Target: a maximum zone-centre phonon frequency without LO shift of 377.3 cm⁻¹ for Al2SbAs (P-4m2), within 1.0 cm⁻¹. Setting varied: biaxial strain in the (001) plane. Method: rSCAN in VASP. The data set covers -2, -1, 0, +1 and +2 % and no other settings.

At 0 %, the first run gives 364.6 cm⁻¹.
This is below the target, and the direction is not yet known. The next run is at +1 % and gives 358.1 cm⁻¹.
By a straight line through the last two points, the target lies at about -2.0 %. Nearest setting: -2 %. Result: 376.7 cm⁻¹.
This matches the target of 377.3 cm⁻¹ within the tolerance. The search stops after three runs.